I ask at which share of Na replaced by Li the band gap of NaCl (rock salt) reaches 6.0 eV, within 0.1 eV, and answer it with r2SCAN calculations in GPAW. For this question I am restricted to runs at 0, 25, 50 and 75 %.

I start at 25 % and obtain 6.2 eV.

Too high. To find the direction I need a second point, and at 75 % I obtain 6.8 eV.

A straight line through the last two runs reaches the target at about 8 %. The nearest setting available is 0 %, which gives 6.0 eV.

This result lies close enough to 6.0 eV, and the search ends after three runs.